Calculations with r2SCAN in VASP are used to find which of 8 crystals of space group Cmmm has a product of resistivity and mean free path of 8.258 ×10⁻¹⁶ Ω m², within 0.400 ×10⁻¹⁶ Ω m². They are made for one candidate at a time.

The table below lists the volume per atom of each candidate, as known from earlier calculations.

```
candidate  volume per atom (Å³)
Ta2CuRu                    15.4
Hf2TaN                     16.1
HfW2N                      14.6
NbW                        16.8
ZrHf2N                     17.6
HfTi2N                     14.8
CuRuMo2                    14.1
CrMo                       13.6
```

Among crystals of space group Cmmm, a larger volume per atom has mostly gone together with a larger product of resistivity and mean free path in earlier results, and the search makes use of this.

1. Starting with HfW2N, we find a product of resistivity and mean free path of 10.553 ×10⁻¹⁶ Ω m².
2. Since the value is too high, the next candidate is CuRuMo2, with a smaller volume per atom of 14.1 Å³. Its result is 8.125 ×10⁻¹⁶ Ω m².

Since the result is within the tolerance, the search has found its crystal.